For Co2Ir (I4/mmm), the lattice parameter c depends on the pressure. The search seeks a lattice parameter c of 10.27 Å, within 0.01 Å. The calculations use GPAW 26.7.0 with PBEsol. The possible settings are 0, 2.5, 5 and 10 GPa. Values between them were not calculated.

A first calculation at 2.5 GPa yields 10.37 Å. The last result was too high. In general, pressure usually shortens the lattice parameters. This led to 5 GPa as the next setting, with a result of 10.33 Å. The last two runs define a straight line. It meets the target at about 8.8 GPa. The next run is at 10 GPa, the nearest setting. The result is 10.27 Å. This is close enough to the target. The search took three runs in all.